Picking a crystal by elastic constant C12 from crystals that contain cadmium

I go through 12 crystals that contain cadmium one by one, calculating the elastic constant C12 with PBEsol in VASP, until one is within 4.0 GPa of 136.6 GPa.

For each candidate the formation energy is already known from earlier calculations, as follows.

| candidate | formation energy (eV/atom) |
|---|---|
| Zn3CdS4 (P-43m) | -0.75 |
| Cd2HgS3 (P3m1) | -0.47 |
| Cd2HgSe3 (P3m1) | -0.44 |
| Zn3CdO4 (R-3m) | -1.28 |
| MgCd4Se5 (I-4m2) | -0.69 |
| BaCd2P2 (P-3m1) | -0.62 |
| CdHgS2 (P4/mmm) | -0.29 |
| MgCdHgTe3 (P3m1) | -0.44 |
| ZnCdTe2 (P-4m2) | -0.38 |
| CdCoO2 (P-4m2) | -0.78 |
| CdSnO3 (R-3) | -1.52 |
| MgCd3 (Cu3Au type) | -0.07 |

I go by a trend from earlier results for crystals that contain cadmium: the ones with a higher formation energy mostly have a lower elastic constant C12.

I start with CdHgS2: 64.3 GPa.

The result is too low. Next is CdCoO2, with a formation energy of -0.78 eV/atom, which is lower. It gives 115.6 GPa.

That is below the target. I move to a lower formation energy and take Zn3CdO4 (-1.28 eV/atom), which gives 138.1 GPa.

It matches 136.6 GPa within the tolerance, so this is the crystal I wanted.